Here the goal is a mean nearest-neighbour distance of 2.1604 Å for Ba2ZrTiO6 (P4/mmm), to within 0.0020 Å, by adjusting the pressure. I did the calculations with PET-MAD-S 1.6 in UPET. I can only run the calculations at 0, 2.5, 5 and 10 GPa, so the answer has to come from one of those settings.

First I tried 0 GPa. That gives 2.1791 Å. The current value is too high. I went to 5 GPa because pressure usually brings the atoms closer together, and that run returned 2.1594 Å. Since this is within the tolerance, I ended the search here.